For YScInN3 (P3m1), the question is which strain along [0001] under uniaxial stress brings the static permittivity to 42.0, within 0.2. This is answered by calculations with PBEsol in VASP. Runs are limited to -3, -2, -1 and 0 %, and no intermediate settings are available.

The first run, at −1 %, gives 44.0. The value exceeds the target. Since one run alone does not indicate the direction, we try 0 % next and obtain 45.4. The last two results define a straight line that meets the target at about −2.4 %. At −2 %, the nearest setting available, the value is 42.8. Drawing a straight line through the two most recent points gives about −2.6 % for the target. The closest setting we can use is −3 %, and it yields 41.9. This lies within the tolerance, and the search is complete after four runs in total.